This workflow searches for the pressure that brings the minimum direct gap of GaAs (zinc blende) to 0.598 eV (tolerance 0.030 eV). Each run is a PBEsol calculation in Quantum ESPRESSO 7.5. No intermediate settings are available, as runs are limited to 0, 2, 4 and 6 GPa.

A first calculation at 0 GPa returns 0.409 eV. With the first run at the limit of the range giving too low a value, the remaining settings all lie on one side of it. Of these, 2 GPa is taken next. The result is 0.615 eV. That is within the tolerance of the target value, and no further runs are needed. For reference, interpolating between runs places exactly 0.598 eV at around 1.83 GPa.